The task is to determine the biaxial strain in the (001) plane that brings the volume per atom of HgCdSe2 (P-4m2) to 28.391 Å³ ± 0.010 Å³, by calculations with PBEsol in GPAW. Calculations are available only at -1, -0.5, 0, +0.5 and +1 %.

Starting at 0 %, the calculation returns 28.540 Å³.
The current result is too high, and stretching a crystal usually gives it more volume. This points to -1 % as the next setting. The run there gives 28.386 Å³.
This is within the tolerance, and the search ends.